Which of 12 crystals of space group P3m1 that contain oxygen has a mean nearest-neighbour distance of 2.28 Å, to within 0.02 Å? The mean nearest-neighbour distance is obtained candidate by candidate from MACE-MPA-0 calculations in MACE.

The mean atomic mass of each candidate is already known and is listed below.

```
candidate  mean atomic mass (u)
GaCdCuO3                  48.95
Cd4SiGeO8                 48.45
ZnCoO2                    39.08
CdSiCO                    42.13
Si3SnO8                   27.58
LaLuO3                    72.38
AlCuO2                    30.63
AgSbSO                    69.42
LaGdO3                    68.83
LuBiO3                    86.39
CaZnCd2O4                 49.28
MgZnHgO3                  56.38
```

The choice of candidates rests on a trend seen in earlier results for crystals of space group P3m1 that contain oxygen, where a higher mean atomic mass mostly comes with a larger mean nearest-neighbour distance. The first candidate is CdSiCO, with a mean nearest-neighbour distance of 1.91 Å. Since the result is too low, LaLuO3 is chosen next for its higher mean atomic mass (72.38 u). Its calculation yields 2.28 Å. With its result inside the tolerance, this crystal is the one sought, and no further candidates are examined.